Which of 11 films that contain copper has an electron affinity of 3.60 eV, within 0.20 eV? The electron affinity is calculated with HSEsol in VASP, one candidate at a time. The geometries used here had been relaxed with PBEsol.

The band gap of each candidate is known from earlier calculations and is listed below.

| candidate | crystal structure | film | band gap (eV) |
|---|---|---|---|
| ScCuS2(11-20) | P3m1 | 3.7 Å | 2.75 |
| LiCuS2(100) | Pnnm | 11.7 Å | 1.11 |
| ScInCu2O4(010) | C2/m | 6.5 Å | 2.09 |
| CuAgO(100) | P4_322 | 13.2 Å | 0.77 |
| CuScO2(11-20) | – | 10 Å, Sc at the surface | 3.57 |
| AlGaCu2O4(001) | Pnnm | 7.3 Å | 2.44 |
| YSc2Cu3O6(11-20) | – | 10 Å, Y at the surface | 2.89 |
| LuCuS2(11-20) | P3m1 | 7.6 Å | 2.74 |
| GaCuO2(11-20) | P6_3/mmc | 7.4 Å | 2.12 |
| Cu2O(111) | Pn-3m | 4.9 Å | 2.04 |
| CrCuS2(11-20) | R3m | 6.9 Å | 0.75 |

As a guide, earlier data on films that contain copper show that the electron affinity is mostly smaller for those whose band gap is larger.

1. The calculation for ScCuS2(11-20), chosen first, gives an electron affinity of 3.33 eV.
2. Too low. Moving to a smaller band gap, the next candidate is AlGaCu2O4(001) (2.44 eV), with a result of 3.23 eV.
3. The result for AlGaCu2O4(001) moved away from the target, contrary to the working rule, so the band gap does not determine the outcome alone. The search continues. Since the value falls short of the target, a crystal with a smaller band gap is chosen next. This is GaCuO2(11-20), at 2.12 eV, which gives 3.60 eV.

This lies inside the tolerance, which identifies this crystal as the one sought.